Target elastic constant C12 within crystals of two elements: candidate search

The elastic constant C12 is calculated with SevenNet-0 in SevenNet for one candidate at a time, until one of 12 crystals of two elements gives 182.25 GPa within 6.00 GPa. For each candidate, the mean nearest-neighbour distance from previous calculations is shown in the table below.

\begin{tabular}{lr}
\hline
candidate & mean nearest-neighbour distance (Å) \\
\hline
Cd2Pd (I4/mcm) & 2.8116 \\
Nb3Hg (Pm-3n) & 2.7337 \\
TaAl12 (Im-3) & 2.7694 \\
AlPd (R-3m) & 2.6375 \\
ScAg (CsCl type) & 2.9839 \\
KP2 (cubic Laves) & 2.8849 \\
Cu3Pt2 (P-3m1) & 2.4884 \\
TaB2 (P6\_3/mmc) & 1.9515 \\
ScTe (NiAs type) & 2.9485 \\
BaTe (rock salt) & 3.5378 \\
Ta3Sb (Pm-3n) & 2.7294 \\
NaAg (CsCl type) & 3.0843 \\
\hline
\end{tabular}

The choice is guided by a trend seen in earlier results for crystals of two elements: as the mean nearest-neighbour distance rises, the elastic constant C12 mostly falls.

First, Ta3Sb is calculated. Its elastic constant C12 is 164.61 GPa. Since the value is too low, AlPd is calculated next for its smaller mean nearest-neighbour distance of 2.6375 Å. The result is 132.40 GPa. AlPd does not follow the rule of thumb, as its result moved away from the target. The mean nearest-neighbour distance thus does not account for everything, and the search is continued. Since the value is too low, Cu3Pt2 is calculated next for its smaller mean nearest-neighbour distance of 2.4884 Å. The result is 143.45 GPa. From a straight line through the two latest results, a mean nearest-neighbour distance of about 1.9649 Å is expected. Of the remaining crystals, TaB2 (1.9515 Å) is nearest, giving 180.51 GPa. The crystal sought is thus identified after four runs.